Calculations with HSE06+D3 in VASP are used to search 12 crystals of space group Pm that contain selenium for a band gap of 0.371 eV, within 0.040 eV. One candidate is calculated at a time.

The mean atomic masses of the candidates are known beforehand and are tabulated below.

```
candidate     mean atomic mass (u)
BiSb3Te4Se2                  124.3
WMoSe4                        99.3
Ga4Se3S                       68.5
InSbSe                       105.2
Sb3As5Se12                    84.4
Sb5As3Se12                    89.1
Sc2Sb2Te3Se3                  95.3
Sc3SbTe4Se2                   92.5
Mo2SeS3                       61.2
In2Sb2SeS                     97.4
SbAs3Te4Se2                  101.5
Bi3SbTe4Se2                  141.7
```

Among crystals of space group Pm that contain selenium, a higher mean atomic mass has in earlier results mostly gone with a smaller band gap. The choice of candidates is guided accordingly.

A first calculation, for Sb5As3Se12, gives 1.094 eV.

With the result too high, a candidate with a higher mean atomic mass is selected, namely BiSb3Te4Se2 at 124.3 u. It yields 0.391 eV.

This crystal matches the target of 0.371 eV within the tolerance. The search ends after two runs.